Finding the pressure that gives InCuSe2 (P-4m2) a chosen maximum zone-centre phonon frequency without LO shift

Using PBEsol in ABINIT 10.8.3, we vary the pressure for InCuSe2 (P-4m2) until its maximum zone-centre phonon frequency without LO shift comes to 215.6 cm⁻¹, within 0.4 cm⁻¹. The set of possible settings is limited to 0, 0.5, 1, 1.5 and 2 GPa.

The first run, at 0 GPa, gives 208.9 cm⁻¹. Since the first run already used a setting at the edge of the range and gave too low a value, only one direction is left. The run with 1 GPa gives 213.8 cm⁻¹. From the last two runs, a linear estimate places the target at about 1.37 GPa. At 1.5 GPa, the nearest available setting, we obtain 215.7 cm⁻¹. This result is close enough to 215.6 cm⁻¹, so we stop here.